The task is to find which of 13 crystals that contain silver has a formation energy of -1.40 eV/atom, to within 0.06 eV/atom. The formation energy is calculated for one candidate at a time with PBE in Quantum ESPRESSO.

Each candidate's mean atomic mass is known in advance, as shown here.

```
candidate   structure  mean atomic mass (u)
In3Ag3Sb2        Pmm2                   114
Li7AgO4          R-3m                    18
AlCu2Ag         F-43m                    65
Cs2CrAgCl6      P-3m1                    64
Al12AgAu3       Im-3m                    64
TiAg3          I4/mmm                    93
Ag2BiSb         P-6m2                   137
LiAgSn2         P-3m1                    88
Al2Cu2Ag          R3m                    58
AgRu2W        Heusler                   123
CuAg2Bi          Pmm2                   122
AlIn3Ag4        P-6m2                   100
AgInTe2         P-4m2                   119
```

The selection draws on earlier results for crystals that contain silver, in which a higher mean atomic mass has mostly been accompanied by a higher formation energy.

Starting with AlIn3Ag4, the formation energy comes out at 0.03 eV/atom. The value exceeds the target. We therefore moved to Li7AgO4, whose mean atomic mass is lower at 18 u, and obtained -1.42 eV/atom. This is the crystal sought, and the search ends after two runs.